Locating the wanted formation energy among crystals that contain magnesium

The search covers 11 crystals that contain magnesium and looks for a formation energy of −1.56 eV/atom within 0.06 eV/atom. Each candidate is calculated in turn with r2SCAN+D3(BJ) in VASP.

The table lists the mean nearest-neighbour distance for each candidate, taken from earlier calculations.

| candidate | structure | mean nearest-neighbour distance (Å) |
|---|---|---|
| MgTiSe3 | P4mm | 2.4367 |
| MgSnTeSe | P-6m2 | 2.7241 |
| MgH2O2 | P-3m1 | 1.1861 |
| MgZnO2 | P3m1 | 1.9639 |
| Mg2In2Te2Se3 | P-3m1 | 2.6524 |
| MgSn5O6 | P4mm | 2.1538 |
| MgBr2 | CdI2 type | 2.6633 |
| MgTiO3 | P4mm | 1.8752 |
| MgTiS3 | P4mm | 2.3157 |
| MgSn5O6 | Cm | 2.1102 |
| Mg3HgSe2S2 | Cmm2 | 2.4885 |

For crystals that contain magnesium, the formation energy is mostly higher where the mean nearest-neighbour distance is larger, according to earlier results. The next candidate is chosen on this basis. Run 1: MgH2O2, giving −1.93 eV/atom. Too low. A candidate with a larger mean nearest-neighbour distance is next, MgTiO3 (1.8752 Å), which gives −3.04 eV/atom. For MgTiO3, the result moved the wrong way despite its mean nearest-neighbour distance, so the rule of thumb is not exact. The search goes on. To raise the result, MgSnTeSe is tried, with a larger mean nearest-neighbour distance of 2.7241 Å. It gives −0.47 eV/atom. The last two results give a linear estimate of about 2.3641 Å for the mean nearest-neighbour distance, so MgTiS3, at 2.3157 Å, is next. It gives −1.27 eV/atom. Linear estimate: mean nearest-neighbour distance of about 2.1677 Å. Nearest remaining candidate: MgSn5O6 (P4mm) (2.1538 Å), giving −1.60 eV/atom. This is the crystal being looked for. The search ends after five runs.